## Finding a crystal with a chosen minimum optical phonon frequency among crystals of four elements

The task is to find, among 13 crystals of four elements, a crystal whose minimum optical phonon frequency is 162.6 cm⁻¹ within 6.0 cm⁻¹. The calculations use PET-OMat-S in UPET 0.3.1. They are done one candidate at a time.

For each candidate, earlier calculations provide the bulk modulus. These values are collected below.

\begin{tabular}{lrr}
\hline
candidate & structure & bulk modulus (GPa) \\
\hline
ZrCoNiSi2 & I-4m2 & 167 \\
Li2VCo3O8 & R3m & 126 \\
Zr4Co4Sb3P & P-43m & 127 \\
Ti2Ta2Si3Ge & Pmm2 & 142 \\
CdCuGe2P4 & I-4 & 72 \\
K2IrMoO6 & P4/mmm & 162 \\
Ga3InSbN3 & Pmm2 & 99 \\
Zr2Ti2VN5 & Imm2 & 241 \\
LiY3Mg2Pd2 & R-3m & 43 \\
ZnHg2Te2S & P3m1 & 39 \\
Al2In3As2P3 & Cm & 62 \\
MgZn2Hg3Te6 & P3m1 & 36 \\
ZnAlSbTe & R3m & 46 \\
\hline
\end{tabular}

Among crystals of four elements, a higher bulk modulus mostly goes with a higher minimum optical phonon frequency. Earlier results show this. It guides which candidate to try next.

First candidate: Al2In3As2P3, with a minimum optical phonon frequency of 49.6 cm⁻¹. The result is too low. ZrCoNiSi2 has a higher bulk modulus, namely 167 GPa. It comes out at 159.5 cm⁻¹. This is the crystal we wanted. No further candidates are needed.